Among 14 crystals of space group Pnnm, we seek one with a shear modulus of 25.6 GPa to within 2.0 GPa, calculating the shear modulus with MACE-MPA-0 in MACE 0.3.16 for one candidate at a time.

The candidates are listed below together with their formation energy, as obtained in earlier calculations.

```
candidate	formation energy (eV/atom)
InSe	-0.4846
Mg3B2S6	-0.9521
LaAuO2	-2.1705
CuPtSn2	-0.3388
Mg3B2Se6	-0.6950
MgGe2B2	0.2650
CuAuSn2	-0.1084
CoPdSn2	-0.2225
LaAuSe2	-1.2950
CoNiSn2	-0.1090
CuPdSn2	-0.2814
MgSi2B2	0.1067
Co2C	0.1120
InTe	-0.2887
```

Among crystals of space group Pnnm, previous calculations show that a higher formation energy generally accompanies a higher shear modulus. The selection is informed by this correlation. MgSi2B2 is calculated first and gives 49.5 GPa. The result is above the target, so Mg3B2S6, with a lower formation energy of -0.9521 eV/atom, is calculated next and gives 26.9 GPa. The result agrees with 25.6 GPa within the tolerance, so this crystal is the one sought.